# Finding a crystal with a given band gap among crystals that contain tellurium

Here is the question. Which of these 13 crystals that contain tellurium has a band gap of 1.8 eV, within 0.1 eV? We calculate the band gap one candidate at a time, with LDA in FLEUR. Before these calculations, the crystal structures had been relaxed. The method for that was PBEsol. Before any run, we have the mean atomic mass of each candidate. It is listed below.

```
candidate	structure	mean atomic mass (u)
Mg2TeSe	Pmn2_1	64
Ga2Au2TeS3	C2	95
ZnCdTe2	P3m1	108
Cd3Te2Se	Imm2	112
Ni2TeSe	P-6m2	81
GeBi2Te2Se2	R-3m	129
Rb2TeCl6	Fm-3m	57
MgZn3Te4	P-43m	91
Cd5Te3Se2	I-4m2	110
Mg3HgTe3S	P3m1	86
Mg2HgTe2Se	P3m1	97
Be2TeS	P-4m2	44
CuSbTe2	P3m1	110
```

Earlier results for crystals that contain tellurium show a trend. Those with a higher mean atomic mass mostly have a smaller band gap. We use this to guide the choice. The first candidate is Cd3Te2Se. Its band gap comes out at 0.3 eV. Below target. We go to Mg2TeSe, with its lower mean atomic mass of 64 u, and get 1.8 eV. That is close enough to the target. This crystal is the one, and it took two runs to find.